Searching crystals of three elements for a chosen band gap

There are 10 crystals of three elements to choose from. We want one whose band gap is 4.02 eV, to within 0.20 eV. The band gap is calculated for each candidate in turn, with CP2K at the rev-vdW-DF2 level. The geometries come from an earlier relaxation with r2SCAN.

The mean atomic mass is already known for every candidate. It is listed below.

| candidate | structure | mean atomic mass (u) |
|---|---|---|
| GaInSb2 | Cm | 107 |
| Si5GeN8 | Pm | 23 |
| MgSiN2 | Pna2_1 | 20 |
| K2SiF6 | Fm-3m | 24 |
| WSiC2 | P3m1 | 59 |
| Ti3Al2Mo | P-3m1 | 49 |
| BaRh2P2 | I4/mmm | 81 |
| Nb6InPt | P-4m2 | 108 |
| TaCu3Se4 | P-43m | 86 |
| Si4PbC5 | Cm | 38 |

In earlier results for crystals of three elements, candidates whose mean atomic mass is higher mostly have a band gap that is smaller. We rely on this when choosing.

First up is TaCu3Se4, with a band gap of 1.61 eV.

This is too low. So we pick a crystal with a lower mean atomic mass: WSiC2, at 59 u. It gives 0.00 eV.

WSiC2 went the wrong way. The mean atomic mass alone does not decide the outcome. Since the value is too low, we look for a lower mean atomic mass. MgSiN2 has 20 u. It gives 4.14 eV.

This is the crystal the search was after. It took three runs to find it.